This search looks for the strain along [100] under uniaxial stress that brings the minimum direct gap of Zn2Cd3HgS6 (Cm) to 0.817 eV within 0.005 eV. All runs use PBE in VASP. Runs are possible at -1.2, 0, +1.2 and +2.4 % only, so the answer has to be one of these settings.

At 0 %, the first run yields 0.879 eV. A second run at −1.2 % is needed, because the value is too high and one point alone does not show the direction. It gives 0.906 eV. A straight line through the last two runs reaches the target at about +2.8 %. The nearest available setting is +2.4 %, which gives 0.815 eV. The run at +2.4 % gives 0.815 eV, which meets the target of 0.817 eV, after three runs in all.